## Finding a target minimum direct gap among films with (100) faces that contain oxygen

Question: which of 9 films with (100) faces that contain oxygen has a minimum direct gap of 6.41 eV, within 0.20 eV? Method: r2SCAN+rVV10 in the unnamed plane-wave code, one candidate per run. Earlier calculations give the mean nearest-neighbour distance of each candidate. They are listed below.

```
candidate,crystal structure,film,mean nearest-neighbour distance (Å)
LaZnPO(100),P4/nmm,8.0 Å,2.323
Ca4As2O(100),I4/mmm,9.0 Å,2.561
ZrTi3O8(100),Cmmm,9.9 Å,1.894
BaSrCa2Sb2O(100),I4mm,4.8 Å,2.709
ThHfSi2O8(100),I-4m2,6.9 Å,1.726
Sr3SiO(100),Pnma,14.1 Å,2.637
Ca4P2O(100),I4/mmm,11.3 Å,2.504
Sr2Ca2BiSbO(100),I4mm,4.8 Å,2.698
BeO(100),P4_2/mnm,11.5 Å,1.578
```

Earlier results for films with (100) faces that contain oxygen show that a larger mean nearest-neighbour distance mostly goes with a smaller minimum direct gap. This guides the choice of candidates.

The search starts with Ca4P2O(100). The result is 0.34 eV. Below the target. The search turns to BeO(100), whose mean nearest-neighbour distance is 1.578 Å, a smaller value. Its result is 6.43 eV. This crystal is the match. The search took two runs.